The task is to find, among 10 crystals that contain arsenic, a crystal whose longitudinal speed of sound lies within 0.1 km/s of 4.2 km/s. Candidates are calculated one after the other with LDA in CP2K.

Values of the mean nearest-neighbour distance for all candidates come from earlier calculations and are shown here.

```
candidate     structure  mean nearest-neighbour distance (Å)
GeAs2Te3S           R3m                                2.740
In6As5P            P3m1                                2.595
ZnGa2SiAs4        I-42m                                2.383
AlGaIn2As2P2       Fmm2                                2.433
Ga3SbAs2          I-4m2                                2.480
Al2InSbAs2         P3m1                                2.526
BAsO4               I-4                                1.502
Al2GaSb2As           Cm                                2.509
Al5As2P3          I-4m2                                2.375
Ga4AsP3           P-43m                                2.356
```

Since earlier results for crystals that contain arsenic show that those with a larger mean nearest-neighbour distance mostly have a lower longitudinal speed of sound, the mean nearest-neighbour distance of each candidate offered a guide to where its longitudinal speed of sound would lie. For the first candidate, Ga4AsP3, the calculated longitudinal speed of sound is 5.9 km/s. With the value too high, a candidate with a larger mean nearest-neighbour distance follows. GeAs2Te3S, whose mean nearest-neighbour distance is 2.740 Å, gives 3.7 km/s. The last two results, joined by a straight line, point to a mean nearest-neighbour distance of about 2.653 Å. Running In6As5P (2.595 Å), the nearest remaining, gives 4.2 km/s. The search ends here, as this crystal is the one that was looked for.